Target band gap: a search through crystals that contain zinc

Which of 13 crystals that contain zinc reaches a band gap of 2.158 eV? A deviation of up to 0.100 eV is accepted. The candidates are calculated one after the other, using r2SCAN in VASP.

The table lists the known mean atomic mass of each candidate.

```
candidate      structure  mean atomic mass (u)
Ca3ZnO4            P-6m2                  31.2
Mg2ZnCdS4             Cm                  44.3
Hf2ZnIN3          P4/mmm                  84.5
ZrZnCu2Se4          Aem2                  74.9
Zn3As2              Ia-3                  69.2
ZnS                 P3m1                  48.7
MgZn3S4            P-43m                  43.6
Zn2Sn2SbAs2P          C2                  83.8
Zn5CdS6             P3m1                  52.6
Zn2Ge2N3Cl3           R3                  42.4
Zn3Ni3Au2          P-4m2                  95.8
Zr6ZnSb2           P-62m                  95.1
ZnCd2Hg3Te3S3         Cm                 114.2
```

Guide for the search: earlier results for crystals that contain zinc. In these, the band gap is mostly smaller where the mean atomic mass is higher.

Run 1: MgZn3S4. Result: 2.953 eV.

The last result is too high. A crystal with a higher mean atomic mass is next. This is Zn3As2, with a mean atomic mass of 69.2 u. It gives 0.189 eV.

A straight line through the last two results puts the target at a mean atomic mass of about 51.0 u. Among those left, Zn5CdS6 comes nearest, at 52.6 u. It gives 2.133 eV.

This crystal matches the target of 2.158 eV. The search is complete after three runs.